The target is a Fermi velocity of 4.386 ×10⁵ m/s for HfTiMo2 (P2/m), within 0.020 ×10⁵ m/s, and the setting to find is the strain along [010] under uniaxial stress. The runs used PBEsol in VASP 6.6.1. The available settings for runs are -1.6, -0.8, 0, +0.8 and +1.6 %, and no others.

I started at 0 %, which gives 4.197 ×10⁵ m/s.

The value is too low. With only one run the direction is unknown, so I tried +0.8 %, which gives 4.088 ×10⁵ m/s.

The linear estimate from the last two runs is about −1.39 %. The closest setting available is −1.6 %, giving 4.387 ×10⁵ m/s.

This meets the target of 4.386 ×10⁵ m/s within the tolerance, and the search stops after three runs.